For BaSrTi2O6 (Pmm2), the pressure is sought that gives a density of 5.90 g/cm³ to within 0.01 g/cm³. Each setting is evaluated with PET-OMAD-S+D3(BJ) in UPET. Because the runs were restricted to 0, 3, 6 and 9 GPa, intermediate settings are not considered here.

The search begins at 0 GPa, where the result is 5.80 g/cm³.

As the result is too low and pressure raises the density, the search moves to 3 GPa. That run gives 5.90 g/cm³. That value is acceptable, and the search is complete.